We ask at which share of O replaced by N the gap between filled and empty levels of Ga2O3 (C2/m) reaches 2.1 eV, within 0.1 eV. We answer this with PBEsol calculations in CP2K. Calculations are available only at 0, 5.56, 8.33 and 16.67 %.

The first run, at 16.67 %, gives 0.2 eV.
The first run used a setting at one end of the range and gave a value that is too low. Only settings on one side remain. The next run therefore uses 5.56 %, which gives 1.2 eV.
We are moving in the right direction. The step was too small, so we try 0 %. The result is 2.1 eV.
The search is complete after three runs, as this result lies within the tolerance.